Among 12 crystals of three elements, we seek one with a density of 9.01 g/cm³ to within 0.30 g/cm³, calculating the density with PET-MAD-S 1.6 in UPET 0.3.1 for one candidate at a time. The mean atomic mass, already known for every candidate, is listed below.

| candidate | structure | mean atomic mass (u) |
|---|---|---|
| K2LiAs | P6_3/mmc | 40 |
| SrLaGa8 | C2/m | 78 |
| Sr2ClF3 | R3m | 45 |
| CaBeS4 | P2_1/c | 30 |
| MgPbSe2 | R3m | 97 |
| HfGeO4 | F-43m | 53 |
| CuAuSn2 | R-3 | 124 |
| BaHfS3 | P3m1 | 82 |
| AlIn5P6 | P-4m2 | 66 |
| Na2CO3 | P6_3/mcm | 18 |
| K4ZnP2 | R-3m | 41 |
| LiCdPd2 | Heusler | 83 |

Previous results for crystals of three elements reveal a positive correlation: those with a higher mean atomic mass mostly exhibit a higher density. This informs the order of evaluation.

1. We begin with CaBeS4, for which the density is 2.63 g/cm³.
2. With the value too low, a higher mean atomic mass is sought, and CuAuSn2 (124 u) is selected. It returns 9.90 g/cm³.
3. Since the result lies above the target, the next candidate should have a lower mean atomic mass. The choice is LiCdPd2 (83 u), giving 8.90 g/cm³.

This crystal therefore meets the criterion of 9.01 g/cm³, and the search concludes after three runs.